**Matching a target band gap of TiO2 (rutile) through adjustment of the biaxial strain in the (001) plane**

The question considered here is which biaxial strain in the (001) plane brings the band gap of TiO2 (rutile) to 1.870 eV, to within 0.005 eV. It is answered by calculations in FLEUR with LDA. Prior to these calculations, the crystal structures were relaxed with PBEsol. Runs were possible at 0, +1.2, +2.4 and +3.6 % only, and the discussion below is confined to these settings.

A first run is made at 0 %, yielding 1.800 eV. With the initial run placed at the end of the range and its result lying below the target, every remaining candidate setting lies on a single side. Of these, +1.2 % is taken next, and it gives 1.826 eV. The straight line defined by the last two results crosses the target at roughly +3.2 %. The run at +3.6 %, the nearest setting, gives 1.905 eV. A linear estimate based on the last two runs places the target near +2.5 %. The closest setting that can be used is +2.4 %, and there the result is 1.867 eV. This is sufficiently close to the target value of 1.870 eV, and the search ends here.

The runs described above are collected in the table below, in the order in which they were carried out.

| strain (%) | band gap (eV) |
|---|---|
| 0 | 1.800 |
| 1.2 | 1.826 |
| 3.6 | 1.905 |
| 2.4 | 1.867 |